The biaxial strain in the (001) plane at which the volume per atom of AlCo (CsCl type) equals 11.132 Å³, to within 0.020 Å³, is found by calculations in CP2K 2026.2 with PBEsol. The set of settings for which results can be obtained is limited to -2, -1, 0, +1 and +2 %.

First run: 0 %, result 11.340 Å³. The value so far is too high. Since stretching a crystal usually gives it more volume, the next run uses -1 %. It gives 11.220 Å³. Fitting a straight line to the last two runs gives roughly -1.7 %. The closest setting is -2 %, where the value is 11.127 Å³. The result lies within the tolerance, and the search stops here, after three runs.